Calculations with PET-OMAD-S in UPET 0.3.1 were used to determine the share of O replaced by S for which Na2O (antifluorite) reaches a bulk modulus of 42 GPa, within 1 GPa. Calculations are available only at 0, 25, 75 and 100 %, so the answer is limited to these settings.

At 0 %, the starting point, the result is 49 GPa.

With the first run at an extreme setting giving too high a value, there was only one way to go, and 25 % was run next, giving 41 GPa.

That is close enough to the target, 42 GPa, and the search stops here after two runs.